This study addressed the pressure required for a band gap of 2.32 eV in GaN (zinc blende), within 0.03 eV. The band gap was calculated with r2SCAN using the unnamed plane-wave code. Only the settings -2, -1, 0, 0.9, 2.1, 4.5, 9, 15, 22.5 and 30 GPa were available for the calculations.

At 0 GPa, the initial run resulted in 2.17 eV.

The value so far was too low, so a second calculation was performed at 9 GPa to determine the direction. This gave 2.45 eV.

A linear estimate from the last two runs placed the target near 4.82 GPa. The run at 4.5 GPa, the closest available setting, yielded 2.32 eV.

The result was accordingly accepted as matching the target of 2.32 eV, and the search was stopped.

The runs were performed in the sequence given in the following table.

| pressure (GPa) | band gap (eV) |
|---|---|
| 0 | 2.17 |
| 9 | 2.45 |
| 4.5 | 2.32 |